**Search among crystals of the CsCl type for a target Fermi velocity**

The question is which of 10 crystals of the CsCl type has a Fermi velocity of 11.9 ×10⁵ m/s, within 0.4 ×10⁵ m/s. The Fermi velocity is calculated for one candidate at a time with LDA in GPAW. The crystal structures had been relaxed with PBE before these calculations.

The candidates are listed with their known mean atomic mass.

| candidate | mean atomic mass (u) |
|---|---|
| LiAg | 57.4 |
| AlCo | 43.0 |
| MnFe | 55.4 |
| CoGe | 65.8 |
| TiCu | 55.7 |
| SiSn | 73.4 |
| InAg | 111.3 |
| FeCo | 57.4 |
| AlFe | 41.4 |
| CuPd | 85.0 |

Among crystals of the CsCl type, a higher mean atomic mass has mostly been found together with a higher Fermi velocity in earlier results. The choice of the next candidate was guided by this.

A first calculation for FeCo yields 3.5 ×10⁵ m/s. The result is below the target. CuPd, whose mean atomic mass is higher (85.0 u), is calculated next, and 3.6 ×10⁵ m/s is obtained. The value lies below the target, and a candidate with a higher mean atomic mass is taken: InAg (111.3 u), which gives 12.1 ×10⁵ m/s. With this, the sought crystal is found, and no further candidates were calculated.